### Dependence of the mean nearest-neighbour distance of Cd3TeSe2 (P3m1) on strain along [0001] under uniaxial stress

The aim is the strain along [0001] under uniaxial stress that brings the mean nearest-neighbour distance of Cd3TeSe2 (P3m1) to 2.675 Å within 0.001 Å. The calculations use PBEsol in VASP 6.6.1. Calculations are available only at 0, +0.75, +1.5 and +2.25 %.

We begin at 0 %, which gives 2.663 Å. It is known that stretching a crystal usually moves its atoms apart. As the result was too low, the search moved to +0.75 % and obtained 2.667 Å.

A straight line through the last two runs reaches the target at about +2.25 %. The nearest available setting, +2.25 %, gives 2.675 Å. The target of 2.675 Å is thus met within the tolerance, and the search stops here.